The effective hole mass of crystals of four elements: a screening study

The search covers 13 crystals of four elements, with a target effective hole mass of 2.6 mₑ and a tolerance of 0.1 mₑ. The effective hole mass of one candidate at a time is calculated with PBE in CP2K.

The table lists the band gap of the candidates, as obtained in earlier calculations.

```
candidate            band gap (eV)
Cs2Pb2I5Br (I4/mmm)            1.3
MgZn2Cd3O6 (C2)                0.3
MgTa2SnO8 (Amm2)               2.3
Sc2GaInO6 (P-6m2)              2.2
Na2Al3AgO6 (C2/m)              2.1
LiTaGeO5 (Pnma)                3.9
BaTi3Pb2O9 (Cmmm)              1.6
Rb2KScH6 (Fm-3m)               3.0
Ba2ZrTiO6 (Amm2)               2.8
Zn2Ge2AsP3 (C2)                0.8
SiGeS3O (P1)                   2.5
Sc4AlInN6 (Cm)                 0.8
TaNbTl6O8 (Amm2)               1.1
```

The choice of candidates follows a trend seen in earlier results for crystals of four elements, where a larger band gap mostly goes with a larger effective hole mass.

First, MgZn2Cd3O6 is calculated. Its effective hole mass is 0.2 mₑ.

Too low. Moving to a larger band gap, the next candidate is LiTaGeO5 (3.9 eV), with a result of 2.6 mₑ.

This lies inside the tolerance, which identifies this crystal as the one sought.